Among 9 crystals of three elements, the aim is one with an elastic constant C13 of 225.0 GPa, within 5.0 GPa. Candidates are calculated one after another with PET-OMAD-S in UPET. The mean nearest-neighbour distance for each candidate, from earlier calculations:

```
candidate          mean nearest-neighbour distance (Å)
Ga3Sb2As (I-4m2)                                  2.56
Nb2Ge3C5 (R3m)                                    2.01
Hg5SeS4 (I-4m2)                                   2.56
RuMoN2 (P6_3/mmc)                                 2.13
BaHgAs (P6_3/mmc)                                 3.05
HfBeSi (P6_3/mmc)                                 2.34
Ag2ICl (P3m1)                                     2.62
Nb4CN2 (I4/mmm)                                   2.15
GaIn2Sb3 (P3m1)                                   2.73
```

The choice of candidates rests on earlier results for crystals of three elements: those with a larger mean nearest-neighbour distance mostly have a lower elastic constant C13. The first candidate is Hg5SeS4, with an elastic constant C13 of 51.4 GPa. Too low. I moved to a smaller mean nearest-neighbour distance with RuMoN2 (2.13 Å), which gives 227.4 GPa. This is the crystal in question. The search is finished after two runs.